The search is for a crystal among 10 crystals that contain silicon whose band gap is 3.55 eV within 0.10 eV. Calculations with PBEsol+D3(BJ) in GPAW 26.7.0 are done for one candidate at a time. The crystal structures had been relaxed beforehand with LDA, a different method from the one used here.

The following table lists the mean atomic mass of the candidates, which is known beforehand.

```
candidate,mean atomic mass (u)
SiGeO4 (F-43m),27
CaMgSi2O6 (C2/c),22
CaCdSi2O6 (C2/c),30
SiGeO4 (Pmma),27
CaZnSi2O6 (C2/c),26
In2SiGeO7 (Cm),40
Mg2SiGeN4 (Pc),26
SiO2 (Fd-3m),20
SiO2 (Cc),20
In2Si2O7 (C2/m),36
```

Earlier results for crystals that contain silicon indicate that those with a higher mean atomic mass mostly have a smaller band gap, and the choice was guided by this.

For CaZnSi2O6, taken as the first candidate, 4.28 eV is obtained. Too high a value is obtained, so the search moves to a higher mean atomic mass. CaCdSi2O6, at 30 u, gives 3.65 eV. With the target of 3.55 eV matched within tolerance, the search ends at this crystal after two runs.